# Target density for MgPbS2 (P3m1): search over pressure

This search targets a density of 4.669 g/cm³, within 0.040 g/cm³, for MgPbS2 (P3m1), varying the pressure. All runs use AM05 in SIESTA 5.4.2. Calculations are available only at the following settings: 0, 2, 4 and 8 GPa.

At 0 GPa, the first run yields 4.248 g/cm³.

It is known that pressure raises the density. As the value was too low, the search moved to 4 GPa, and the result was 4.646 g/cm³. The deviation from the target is within the tolerance. The search therefore ends.